# Locating the biaxial strain in the (11-20) plane that yields a desired volume per atom for CoAg (WC type)

For CoAg (WC type), we vary the biaxial strain in the (11-20) plane until the volume per atom matches 13.92 Å³ to within 0.02 Å³, calculated with EAM in LAMMPS 22 Jul 2025. The accessible settings are restricted to -3, -2, -1 and 0 %.

We start at 0 % and obtain 14.28 Å³. -2 % is chosen next because the value is too high and stretching a crystal usually gives it more volume. This run gives 14.03 Å³. A linear estimate from the last two points places the target near -2.9 %. We run the closest setting, -3 %, and obtain 13.93 Å³. No further adjustment is required, as this result meets the tolerance.